At which strain along [0001] under uniaxial stress does the density of Si3GeC4 (P3m1) reach 3.94 g/cm³? We allow a tolerance of 0.01 g/cm³ and find the answer with PBEsol calculations in VASP. Before we look for an answer, keep in mind that calculations can only be run at a fixed set of settings, namely -1.5, -0.75, 0, +0.75 and +1.5 %.

As a starting point we choose 0 %, and the calculation gives 3.97 g/cm³. The value so far is too high. We know that stretching a crystal usually lowers its density, so the next setting should lie on the side this points to. We try +1.5 %, which gives 3.92 g/cm³. If we draw a straight line through the last two results, it meets the target at roughly +0.90 %. We take the closest available setting, +0.75 %, and get 3.94 g/cm³. This is within the tolerance, so we stop. In total the search needed three runs.